Which of 8 point defects in crystals that contain oxygen has a maximum gap near the Fermi level of 1.4 eV, within 0.1 eV? We calculate the maximum gap near the Fermi level one candidate at a time with r2SCAN in GPAW 26.7.0. The candidates and their distances to the site's neighbours, known from earlier calculations, are listed below.

```
candidate  crystal structure                      defect  mean distance to neighbours (Å)
TiSiN2O                 P2_1                      25% Sc                             2.04
La2TaNbO8                 C2   Y-doped, cell of 24 atoms                             2.40
Sc2SiGeO7                 Cm                     14.3% N                             1.73
B6O                     R-3m                       25% N                             1.47
TaAlO4                  Pbcn                    6.25% Cl                             2.38
Si2GeSnO8                 Pm                     12.5% F                             2.19
HfGeSn2O8               Immm  Al-doped, cell of 24 atoms                             1.96
SnSe2O6                 Pa-3  Ge-doped, cell of 36 atoms                             1.89
```

Among point defects in crystals that contain oxygen, a larger distance to the site's neighbours has mostly gone with a larger maximum gap near the Fermi level in earlier results, which helped direct the search.

1. Starting with Sc2SiGeO7 with 14.3% N, the calculated maximum gap near the Fermi level is 2.2 eV.
2. With the result too high, the search moves to B6O with 25% N, whose distance to the site's neighbours of 1.47 Å is smaller, and obtains 1.4 eV.

That places it within the tolerance, and the search concludes after two runs.